This section follows a search through 10 crystals that contain gallium for an elastic constant C12 of 108 GPa, with a tolerance of 5 GPa, where each candidate was calculated in turn with SevenNet-l3i5 in SevenNet 0.13.0. Earlier calculations give the mean nearest-neighbour distance of every candidate, and these values are collected in the following table.

| candidate | structure | mean nearest-neighbour distance (Å) |
|---|---|---|
| GaNi | CsCl type | 2.52 |
| Al2Ga3AsP4 | R3m | 2.38 |
| YAlGa2O6 | R3 | 1.97 |
| Cs4NbGaBr12 | R-3m | 2.82 |
| Y2GaN3 | P3m1 | 2.13 |
| Ga2InN3 | P6_3mc | 1.99 |
| MgGaHC | P4/mmm | 2.20 |
| GaHg2 | P-62m | 3.02 |
| GaInBi2 | P-4m2 | 2.83 |
| GaNO4 | P3_221 | 1.46 |

Among crystals that contain gallium, a larger mean nearest-neighbour distance has mostly gone along with a lower elastic constant C12 in earlier results, which served as a guide in this search.

For Y2GaN3, the first candidate, the calculated elastic constant C12 is 87 GPa.

Being too low, the result leads to YAlGa2O6, a candidate with a smaller mean nearest-neighbour distance of 1.97 Å. Its calculation gives 151 GPa.

A linear estimate from the two latest results places the target near a mean nearest-neighbour distance of 2.08 Å, so Ga2InN3, whose mean nearest-neighbour distance of 1.99 Å is the closest among those remaining, is next. It gives 111 GPa.

That matches 108 GPa within the tolerance, so this crystal is the one being looked for.